The question here is the share of Mo replaced by Ta at which WMo (Ama2) attains a volume per atom of 16.31 Å³, within 0.06 Å³, and it is answered by calculations with PBEsol in GPAW. Runs could be performed at 0, 25, 50, 75 and 100 % and at no other settings.

The first run, at 0 %, gives 15.75 Å³. With the first run placed at the extreme end of the range and its result too low, the search could only move in one direction. 50 % was therefore tried next, giving 16.35 Å³. The result falls within the tolerance, which concluded the search.